# Si7C9 (Pmm2): pressure required for a target lattice parameter a

The pressure is sought at which Si7C9 (Pmm2) has a lattice parameter a of 6.1168 Å, within 0.0006 Å, using calculations with r2SCAN+rVV10 in the unnamed plane-wave code. No settings other than 0, 0.5, 1, 1.5 and 2 GPa were accessible to the calculations.

The first run, at 1.5 GPa, gives 6.1197 Å. Since pressure usually shortens the lattice parameters and the present value is too high, 2 GPa is the natural next setting. It yields 6.1167 Å. With this value inside the tolerance, no further runs are needed. By interpolation between the runs, the setting for exactly 6.1168 Å is about 1.983 GPa.